Which biaxial strain in the (001) plane gives the target density in Y2C3N6 (C2/m)

For Y2C3N6 (C2/m), the density is to be brought to 3.71 g/cm³ within 0.01 g/cm³ by choosing the biaxial strain in the (001) plane. Runs use HSE06 in the unnamed plane-wave code. The available settings are -4.5, -3, -1.5 and 0 %, and no others.

At 0 %, the first calculation gives 3.53 g/cm³.
−3 % is tried next because the value so far is too low and stretching a crystal usually lowers its density. The result is 3.71 g/cm³.
That is within the tolerance, so the search ends here.